### Finding the thickness of a film with (111) faces that gives Cu (fcc) a chosen mean nearest-neighbour distance

At what thickness of a film with (111) faces does the mean nearest-neighbour distance of Cu (fcc) come to 2.498 Å, within 0.001 Å? I answered this with PBEsol calculations in Quantum ESPRESSO. Because the available runs cover just 6.2, 8.2, 10.3 and 12.3 Å, the question can only be answered to the resolution of these settings.

The first run, at 10.3 Å, gives 2.510 Å.
The value is above the target, but with only one result the direction is unclear, so I tried 6.2 Å next, which gives 2.498 Å.
This is close enough to 2.498 Å to meet the tolerance, and so the search ended.